**Screening crystals that contain zirconium for a target shear modulus**

The aim is to find, among 11 crystals that contain zirconium, a crystal whose shear modulus is 42 GPa to within 4 GPa. Candidates are calculated one after another using PET-MAD-S 1.6 in UPET.

Earlier calculations provide the formation energy for every candidate, as given in the following table.

| candidate | structure | formation energy (eV/atom) |
|---|---|---|
| ZrIr3Si3Ge | Pm | -0.616 |
| ZrHfTi2S8 | P1 | -1.503 |
| Zr3HfTiN5 | Cm | -1.946 |
| Zr3WSi4 | Pm | -0.707 |
| ZrTiH2 | Pm | -0.405 |
| ZrSiN2 | P4/mmm | -0.678 |
| ZrC | NiAs type | -0.851 |
| Zr3HfTiN5 | Imm2 | -1.945 |
| ZrV3Si4 | Pm | -0.513 |
| ZrHf3Nb4N8 | P-6m2 | -1.652 |
| ZrHfTiRuN4 | P2/m | -1.368 |

Previous calculations on crystals that contain zirconium show that a lower shear modulus is mostly found together with a higher formation energy. The next candidate is chosen with this in mind.

Calculation begins with ZrC, which gives 107 GPa.

Since the value exceeds the target, the next candidate has a higher formation energy. This is ZrTiH2 (-0.405 eV/atom), which yields 45 GPa.

With this result inside the tolerance, the crystal is identified and the search stops.